**Finding the biaxial strain in the (0001) plane that gives In2TeC (R3m) a target volume per atom**

At which biaxial strain in the (0001) plane does the volume per atom of In2TeC (R3m) reach 24.913 Å³, within 0.070 Å³? We answer this with PBEsol calculations in VASP. The available settings are -2, -1, 0, +1 and +2 %, and no others can be used for a run.

The starting run at 0 % comes out at 24.381 Å³.

The value so far is too low. Since stretching a crystal usually gives it more volume, the next run uses +1 %, which gives 24.752 Å³.

Right direction, not yet far enough. Going on to +2 % gives 25.123 Å³.

Neither +1 % nor +2 % comes within the tolerance, although the target of 24.913 Å³ lies between their results. The closest is +1 %, with 24.752 Å³. A straight line between the two results reaches 24.913 Å³ at about +1.4 %.

Here are the runs from this section once more, in the order in which they were done.

| strain (%) | volume per atom (Å³) |
|---|---|
| 0 | 24.381 |
| 1 | 24.752 |
| 2 | 25.123 |